We have 12 films that contain gallium to choose from. We want one with a minimum direct gap of 0.46 eV, give or take 0.04 eV. Each candidate is calculated in turn with PBE in the unnamed code.

From earlier calculations, each candidate has a known mean nearest-neighbour distance. The table collects them.

| candidate | crystal structure | film | mean nearest-neighbour distance (Å) |
|---|---|---|---|
| Ga3SbAs2(11-20) | P3m1 | 10.4 Å | 2.5088 |
| GaAlSb2(11-20) | R3m | 11.0 Å | 2.6769 |
| AgGaS2(110) | I-42d | 6.1 Å | 2.3059 |
| AlGaIn2P4(010) | Cm | 10.1 Å | 2.4174 |
| Ga3InSb2As2(11-20) | P3m1 | 4.3 Å | 2.5141 |
| Ga3InSb4(11-20) | R3m | 4.5 Å | 2.6707 |
| Al5Ga5In5Sb6As9(010) | – | 10 Å, Sb at the surface | 2.5389 |
| GaIn4Sb5(100) | I-4m2 | 7.0 Å | 2.8189 |
| GaInSb2(11-20) | R3m | 6.8 Å | 2.7335 |
| GaCuO2(10-10) | P6_3/mmc | 5.2 Å | 1.8781 |
| Al5Ga5In5As9P6(010) | – | 10 Å, P at the surface | 2.4625 |
| AlGaIn2Sb4(010) | Cm | 9.1 Å | 2.7308 |

Earlier results give us a rule of thumb for films that contain gallium. When the mean nearest-neighbour distance is larger, the minimum direct gap is mostly smaller. This guides which candidate we try.

The first candidate is Al5Ga5In5As9P6(010). Its minimum direct gap comes out as 0.95 eV. Too high. The next candidate should have a larger mean nearest-neighbour distance. We choose GaInSb2(11-20), whose mean nearest-neighbour distance is 2.7335 Å, and get 0.46 eV. So the search ends here, after two runs. This is the crystal we wanted.